Selecting one of the silicon vacancies by defect formation energy

Using VASP 6.6.1 with PBEsol, the defect formation energy is calculated for candidates from 9 silicon vacancies, one at a time, until one reaches 3.358 eV within 0.200 eV.

Earlier calculations give the following values of outward shift of the neighbours for the candidates.

```
candidate  crystal structure                                                                               defect  mean outward shift of neighbours (Å)
Pt4Si3Ge              Pmc2_1                                           Si vacancy (site 2 of 3), cell of 31 atoms                                 0.003
Si2Sn                 I4/mmm                                                         Si vacancy, cell of 26 atoms                                 0.259
Ba3Si4              P4_2/mnm                                           Si vacancy (8-fold site), cell of 27 atoms                                -0.159
SiC                   Cmc2_1  Si vacancy (site 1 of 2), +2% biaxial strain in the (11-20) plane, cell of 31 atoms                                 0.312
Si4GeC                  P3m1                                           Si vacancy (site 2 of 4), cell of 23 atoms                                 0.183
LiSiBO4                  I-4                                                         Si vacancy, cell of 34 atoms                                 0.241
Si5GeC4                   Cm                                           Si vacancy (site 3 of 5), cell of 29 atoms                                 0.266
NbSiC2                  P3m1                                           Si vacancy (site 2 of 2), cell of 31 atoms                                 0.297
ZrTiSi2               P2_1/m                           Si vacancy (next to 2 Si, 3 Ti and 4 Zr), cell of 31 atoms                                -0.019
```

Previous results show a tendency, within silicon vacancies, for a larger outward shift of the neighbours to go with a higher defect formation energy. This informs the order in which candidates are examined.

Starting with the Si vacancy in Pt4Si3Ge gives a defect formation energy of 1.353 eV. The result lies below the target. The next choice, the Si vacancy in LiSiBO4, has a larger outward shift of the neighbours of 0.241 Å and gives 15.029 eV. Since the result is above the target, the Si vacancy in Si4GeC is chosen next for its smaller outward shift of the neighbours of 0.183 Å. Its result is 3.047 eV. No crystal meeting the requirement was identified. The results gathered so far, together with the selection rule, indicate an outward shift of the neighbours in the range 0.183 Å to 0.241 Å. There is no untried candidate in that range. Of the crystals examined, the Si vacancy in Si4GeC came nearest, at 3.047 eV.